**Tuning the biaxial strain in the (100) plane to reach a chosen effective electron mass for Zr2TiGeO8 (Cm)**

Using TPSS in VASP 6.6.1, we searched for the biaxial strain in the (100) plane at which the effective electron mass of Zr2TiGeO8 (Cm) equalled 1.305 mₑ within 0.009 mₑ. The calculations started from structures that had been relaxed with r2SCAN. Calculations were limited to the settings 0, +1, +2 and +3 %.

Starting at 0 %, we found 1.493 mₑ. With the first run at the end of the available range and its result too high, every remaining candidate lay on one side. We took +1 % next and obtained 1.388 mₑ. According to a straight line through the two latest points, the target lay near +1.8 %. A run at +2 %, as close to this as possible, gave 1.330 mₑ. Moving the right way but not far enough, we took a further step to +3 %. It gave 1.304 mₑ. This fell within the tolerance, so the search was complete after four runs.